Locating a chosen volume per atom among crystals that contain magnesium

The task is to find, among 10 crystals that contain magnesium, one whose volume per atom is 10.925 Å³ within 0.500 Å³. Candidates are calculated one by one with MACE-MPA-0+D3(BJ), using MACE 0.3.16. The table below lists the mean atomic mass of each candidate, which is already known.

| candidate | structure | mean atomic mass (u) |
|---|---|---|
| Mg4GeSnO8 | P2/m | 29.75 |
| MgZn5O6 | P3m1 | 37.27 |
| MgZnCdS3 | P3m1 | 49.71 |
| Mg2Cd6TeSe4S3 | Cm | 78.92 |
| Mg2SeS | P4/mmm | 39.91 |
| MgSnO2 | Imma | 43.75 |
| SrMgHfTiO6 | F-43m | 43.43 |
| Mg2ZnCdSe4 | C2/m | 67.79 |
| MgSn7O8 | I4mm | 61.45 |
| Mg3Sb2 | P-3m1 | 63.29 |

For crystals that contain magnesium, earlier results link a higher mean atomic mass to a larger volume per atom in most cases. The choice of the next candidate follows this rule.

1. The first candidate is MgZn5O6, whose volume per atom comes out at 12.106 Å³.
2. Being too high, the value points to a lower mean atomic mass. Accordingly, Mg4GeSnO8 (29.75 u) is calculated next, giving 10.579 Å³.

With this result inside the tolerance, the search among the crystals stops here.